Search among crystals that contain sodium for a target band gap

Calculations with PBE+D3(BJ) in VASP 6.6.1 are run on 13 crystals that contain sodium, one after the other, until one has a band gap of 2.083 eV within 0.200 eV. Earlier calculations provide the formation energy for all candidates. They are listed here.

```
candidate            formation energy (eV/atom)
NaSnP (P6_3mc)                          −0.3355
BaNaP (P-62m)                           −0.8274
NaI (Cmmm)                              −1.3975
NaS2 (I-42d)                            −0.7345
NaHS (P4/nmm)                           −0.7536
NaI (rock salt)                         −1.5333
NaH2N (P4_2/ncm)                        −0.4160
NaBBr4 (Cmcm)                           −1.0296
Na2CdPb (F-43m)                         −0.1726
NaAlBr4 (Cmmm)                          −1.3914
Na4Au2CS (Amm2)                         −0.1679
NaLiNbS2 (P3m1)                         −0.9738
Na2CaH2Cl2 (P4/mmm)                     −1.1654
```

Among crystals that contain sodium, earlier results link a higher formation energy to a smaller band gap in most cases. We use this to choose.

We start with NaBBr4, which gives 4.168 eV.

This is too high. A crystal with a higher formation energy is next: NaSnP, with −0.3355 eV/atom. It gives 0.550 eV.

The linear estimate for the formation energy is about −0.6296 eV/atom. NaS2 comes closest among the remaining candidates, at −0.7345 eV/atom. Result: 1.962 eV.

This meets the target of 2.083 eV. The search ends here.